Which of 9 crystals of space group I4/mmm that contain palladium has a shear modulus of 49 GPa, within 1 GPa? To answer this, I calculated the shear modulus of one candidate after another with PET-OMat-S in UPET 0.3.1. From earlier calculations, I have the following values of formation energy for the candidates.

```
candidate   formation energy (eV/atom)
Hf2Pd                           -0.526
Fe6Co4NiPd                      -0.010
CuPdSn                          -0.269
Pd3Pt5                          -0.045
Ni2PdPt                         -0.044
Fe2CoPd                          0.031
Au5Pd3                          -0.101
Pd5Pt3                          -0.045
Fe4Pd                            0.019
```

To choose among the candidates, I relied on earlier results for crystals of space group I4/mmm that contain palladium: in these, the shear modulus is mostly higher where the formation energy is higher.

Starting with CuPdSn, I obtain 35 GPa. Because this is too low, I picked Au5Pd3 next, with a higher formation energy (-0.101 eV/atom). The calculation yields 28 GPa. Contrary to expectation, Au5Pd3 ends up further from the target, a reminder that the formation energy is not all that counts. I continued from this point. To raise the result, I turned to Fe2CoPd, which has a higher formation energy of 0.031 eV/atom. Its result is 49 GPa. This meets the target: Fe2CoPd has 49 GPa, and I stopped after three runs.